The mean nearest-neighbour distance of ZnHgSeS (P3m1) should come to 2.5001 Å, within 0.0020 Å. The question is which share of Se replaced by Te achieves this, and MACE-MPA-0 calculations in MACE settle it. The calculations could be run only at 0, 25, 50, 75 and 100 %.

The search begins at 25 %, which gives 2.4612 Å.

So far the value is too low. To learn which way to move, we also run at 50 %. That gives 2.4699 Å.

The step helped, but it fell short. We go further, to 100 %. There the value is 2.4994 Å.

This result is close enough to the target of 2.5001 Å. The search is over after three runs.

The runs are gathered in the table that follows. Their order matches the order in which they were made.

| share replaced (%) | mean nearest-neighbour distance (Å) |
|---|---|
| 25 | 2.4612 |
| 50 | 2.4699 |
| 100 | 2.4994 |